Screening crystals of space group P4/mmm for a given value of Young's modulus

This section searches 8 crystals of space group P4/mmm for one whose Young's modulus is 148 GPa, within 4 GPa. Each candidate is calculated in turn with SevenNet-0 in SevenNet.

The following table lists the mean nearest-neighbour distance of each candidate, taken from earlier calculations.

| candidate | mean nearest-neighbour distance (Å) |
|---|---|
| TaRhRu2 | 2.7536 |
| TaCo2Rh | 2.6343 |
| CsLaSn2O6 | 2.2360 |
| Ba3Hf2TaO9 | 2.2567 |
| TiSnPb2O6 | 2.1623 |
| Ca2VNiO6 | 2.0174 |
| NaBi | 3.4209 |
| MnFe2NiPt2 | 2.5824 |

Since earlier results for crystals of space group P4/mmm show that those with a larger mean nearest-neighbour distance mostly have a lower Young's modulus, the mean nearest-neighbour distance of each candidate offered a guide to where its Young's modulus would lie.

Starting with TaRhRu2, the calculation gives 115 GPa.

This is below the target, and TaCo2Rh is chosen next for its smaller mean nearest-neighbour distance of 2.6343 Å. It yields 150 GPa.

This crystal is the one that was looked for, and the search ends after two runs.